For AlIn3As2P2 (Pmm2), where does the density hit 4.557 g/cm³, to within 0.010 g/cm³, as we vary the biaxial strain in the (001) plane? We find out with PBE in VASP 6.6.1. We're limited here, because the only settings available for a run are -3, -1.5, 0, +1.5 and +3 %.

Our opening run at +1.5 % yields 4.529 g/cm³. What we have so far is too low. Physics helps here: stretching a crystal usually lowers its density. Following that, the next setting is -1.5 %, and it gives 4.661 g/cm³.

With the target bracketed by -1.5 % and +1.5 %, 0 % is the natural next setting. It gives 4.592 g/cm³. What we end up with is a target, 4.557 g/cm³, caught between 0 % and +1.5 %, two adjacent settings whose results both miss it by more than the tolerance. Of the two, +1.5 % comes closer, giving 4.529 g/cm³, and a linear estimate between them places the target at about +0.8 %.